## Screening crystals of space group P-4m2 that contain antimony by elastic constant C11

Target: elastic constant C11 of 78.79 GPa ± 2.00 GPa among 13 crystals of space group P-4m2 that contain antimony. Candidates are calculated one by one with PET-OMAD-S in UPET. The candidates and their formation energies, as found in earlier calculations, are as follows.

```
candidate	formation energy (eV/atom)
Ga3InSb4	-0.10
AlTlSb2	0.04
Al2SbP	-0.28
Ga2SbP	-0.20
La2ZnAgSb4	-0.71
In3CuSb2Se2	-0.20
In6BiSb5	-0.05
In3CuSb2Te2	-0.14
Al4SbP2N	-0.44
Ga2SbAs	-0.20
GaIn3Sb2As2	-0.14
Ga4SbP2N	-0.18
In3CuSb2S2	-0.22
```

In earlier results for crystals of space group P-4m2 that contain antimony, formation energy and elastic constant C11 mostly move in opposite directions: a higher formation energy goes with a lower elastic constant C11. The next candidate is chosen on that basis.

The first candidate is Ga2SbAs. Its elastic constant C11 comes out as 101.82 GPa. Too high. AlTlSb2, whose formation energy is 0.04 eV/atom, is higher in formation energy and gives 76.84 GPa. That is within the tolerance around the target of 78.79 GPa, so this crystal is the answer. The search took two runs.